The question was which of these 13 crystals of space group I4_1md has a band gap of 1.55 eV, give or take 0.10 eV. I ran the candidates one by one with PBEsol in CP2K 2026.2. I didn't relax the structures with the method used here. They had been relaxed with r2SCAN beforehand.

The table lists the mean atomic mass of each candidate. These values were known beforehand.

```
candidate  mean atomic mass (u)
LaAlGe                       80
SiGeO4                       27
ScTaO4                       48
GeSnO4                       43
TaVO4                        49
LaIrGe                      135
HfSnO4                       60
TiTaO4                       49
TaAlO4                       45
CaMgHN                       20
NbAs                         84
TiSnO4                       38
MoSnO4                       46
```

I chose by mean atomic mass. In earlier results for crystals of space group I4_1md, crystals with a higher mean atomic mass mostly have a smaller band gap.

The first run was for TaVO4. It gave a band gap of 0.00 eV. That falls short. A crystal with a lower mean atomic mass should help, so I ran CaMgHN, whose mean atomic mass is 20 u. It gave 1.60 eV. That matches 1.55 eV within the tolerance. This is the one. It took two runs.